Task: among 11 lead-doped crystals, identify one whose change in volume per atom is 2.7 % to within 0.1 %. The change in volume per atom is obtained with PET-OMAD-S calculations in UPET, one crystal at a time. We begin with the distance to the site's neighbours of each candidate, known from earlier calculations.

```
candidate    crystal structure                      defect  mean distance to neighbours (Å)
Al2Ga4P5N                   C2  Pb-doped, cell of 36 atoms                           2.3634
InAlSb2                    R3m  Pb-doped, cell of 28 atoms                           2.9417
AlGaSbAs                   R3m  Pb-doped, cell of 28 atoms                           2.8317
NbWMo                     P3m1  Pb-doped, cell of 27 atoms                           2.8372
Al2In2Sb3As                R3m  Pb-doped, cell of 32 atoms                           2.8718
Ti3Co3SiGe2                P-6  Pb-doped, cell of 27 atoms                           2.6450
LuInAu2                Heusler  Pb-doped, cell of 32 atoms                           3.0462
NaLiTa2O6                   R3  Pb-doped, cell of 40 atoms                           2.5428
In3Sb2P                   P3m1  Pb-doped, cell of 24 atoms                           2.8832
ZrHfN2                    R-3m  Pb-doped, cell of 28 atoms                           2.4616
Sb4Te3S3                    P1  Pb-doped, cell of 30 atoms                           3.0516
```

Among lead-doped crystals, a larger distance to the site's neighbours has mostly gone with a smaller change in volume per atom in earlier results, and we use this to choose.

The first candidate is Pb-doped LuInAu2. Its change in volume per atom comes out at 0.8 %. Too low, so Pb-doped NaLiTa2O6 is tried next, with its smaller distance to the site's neighbours of 2.5428 Å. Result: 2.7 %. That is close enough to the target, so this crystal is the answer.